At which biaxial strain in the (110) plane does the volume per atom of TiPtGe (half-Heusler) come to 16.5 Å³, within 0.1 Å³? This was determined from SCAN+rVV10 calculations in VASP 6.6.1. Apart from -3, -1.5, 0, +1.5 and +3 %, no settings are accessible to the runs.

At -1.5 %, a value of 16.8 Å³ is obtained. The value so far is too high. Since stretching a crystal usually gives it more volume, the next run uses -3 %, which gives 16.4 Å³.

This falls within the tolerance, so the search is complete after two runs. If the runs are interpolated, exactly 16.5 Å³ corresponds to about -2.62 %.